The goal is the pressure at which Cr (bcc) has a longitudinal speed of sound of 7.082 km/s, to within 0.020 km/s. Runs use PET-OMAD-S in UPET. Only the settings 0, 2, 4, 6 and 8 GPa are available for runs.

The first run, at 0 GPa, gives 6.903 km/s.

2 GPa is tried next and gives 6.989 km/s. It was the only direction left, because the first run used an extreme setting and its value was too low.

A straight line through the two latest runs hits the target near 4.2 GPa, so the next run is at 4 GPa. It gives 7.076 km/s.

This is within the tolerance, so the search ends.